# Searching among crystals that contain niobium for a target formation energy

Among 16 crystals that contain niobium, we look for a formation energy of -0.918 eV/atom, within 0.100 eV/atom. The formation energy of each candidate is calculated in turn, with PBEsol in VASP.

From earlier calculations we already know the mean nearest-neighbour distance of every candidate. These values are collected in the following table.

```
candidate      structure  mean nearest-neighbour distance (Å)
TaNbMoP3            P3m1                               2.4823
NbAlCN            P4/mmm                               2.1493
HfNb2O6            P-3m1                               2.1233
TiNbPb2O6            R3m                               2.1215
TaNbV2O8           P-4m2                               1.9716
NbW2Mo              C2/m                               2.7387
NbV3O8              P2/m                               1.9104
Hf4TaNb3Re4         P2/m                               2.8005
Zr3NbO8             Pmmm                               2.1679
HfNb2V2N5           I4mm                               2.0999
HfTaNb2Si8          Imm2                               2.5172
NbSiAs            P4/nmm                               2.5938
LaNbSiGeO8         I-4m2                               1.7919
NbGa2Ni9          P4/mmm                               2.4945
ZrTi2NbSi6Ge2       C222                               2.5819
Ta3NbCr2N6            P3                               2.0064
```

Earlier results for crystals that contain niobium suggest a trend: a larger mean nearest-neighbour distance usually comes with a higher formation energy. The choice of candidates follows this trend. The first candidate is NbW2Mo, and its formation energy comes out as -0.069 eV/atom. Since we are above the target, we move to a smaller mean nearest-neighbour distance. The candidate is NbGa2Ni9 (2.4945 Å), and it gives -0.358 eV/atom. Drawing a straight line through the two latest results, we expect the target at a mean nearest-neighbour distance of about 2.0213 Å. We take Ta3NbCr2N6, at 2.0064 Å, and obtain -1.029 eV/atom. The linear estimate gives a mean nearest-neighbour distance of about 2.0871 Å. The nearest candidate left is HfNb2V2N5, whose mean nearest-neighbour distance is 2.0999 Å, and its result is -1.334 eV/atom. Here the rule of thumb fails: HfNb2V2N5 takes us further from the target. The mean nearest-neighbour distance alone does not decide the result, but we continue. We fell short, so next comes Zr3NbO8, whose mean nearest-neighbour distance of 2.1679 Å is larger. Its result is -3.241 eV/atom. The result for Zr3NbO8 moved away from the target, against the rule of thumb. So mean nearest-neighbour distance is not all that counts, and we carry on with the search. We fell short, so next comes TaNbMoP3, whose mean nearest-neighbour distance of 2.4823 Å is larger. Its result is -0.940 eV/atom. That is within the tolerance, so this crystal is the one we wanted.